The task is to find, among 9 crystals that contain molybdenum, one with a formation energy of -2.1760 eV/atom within 0.0800 eV/atom. Each candidate is calculated in turn with PBEsol in VASP. From earlier calculations, the candidates have the mean nearest-neighbour distances shown in the table.

```
candidate,mean nearest-neighbour distance (Å)
W3MoO12 (P4/mmm),1.9003
Cr2Mo4CN5 (P3m1),2.1013
NbCo6Mo (P-6m2),2.4502
Rh2WMo (P4/mmm),2.7207
Al4Ni2Ru2Mo (P3m1),2.4007
ZrMo7Si8 (Pmmm),2.5131
Sr2FeMoS6 (Fm-3m),2.5028
In2MoO6 (P-31m),1.9784
Hf2MoGeO8 (Pmm2),2.0061
```

For crystals that contain molybdenum, earlier results suggest that a larger mean nearest-neighbour distance mostly comes with a higher formation energy. The candidates are picked with this in mind.

The first candidate is ZrMo7Si8, with a formation energy of -0.1658 eV/atom. That is too high, so a crystal with a smaller mean nearest-neighbour distance comes next: W3MoO12, with a mean nearest-neighbour distance of 1.9003 Å. It gives -2.1284 eV/atom. Since this result meets the target within the tolerance, this crystal is the answer.